### Finding the pressure that gives SrSnO3 (I4/mcm) a chosen minimum direct gap

Using PBEsol in FLEUR, we search for the pressure at which the minimum direct gap of SrSnO3 (I4/mcm) comes to 1.897 eV, allowing a deviation of 0.020 eV. We take the crystal structures from relaxations carried out beforehand with HSE06. The setting must come from the list 0, 1.5, 3 and 6 GPa, as these are the only values at which a run is possible.

At 0 GPa, the starting point, the calculation yields 1.860 eV. The search begins at one end of the available settings. The result lies below the target, which points the search inward. The run with 1.5 GPa follows and gives 1.962 eV. Between the neighbouring settings 0 GPa and 1.5 GPa the result passes the target of 1.897 eV, but neither of them lands within the tolerance. The nearest result belongs to 0 GPa and equals 1.860 eV. A straight line through both results meets the target at roughly 0.5 GPa.